Calculations with PBE in GPAW are used to determine the pressure at which GaInSb2 (R3m) has a lattice parameter c of 22.01 Å, to within 0.04 Å. No settings other than 0, 1.5, 3 and 6 GPa were considered in the runs.

A first calculation at 0 GPa gives a value of 22.24 Å.

The current value is too high, and the physics offers a clear guide here: pressure usually shortens the lattice parameters. Following this, the search turns to 1.5 GPa, where the value is 22.01 Å. This meets the target of 22.01 Å within the tolerance, which concludes the search after two runs.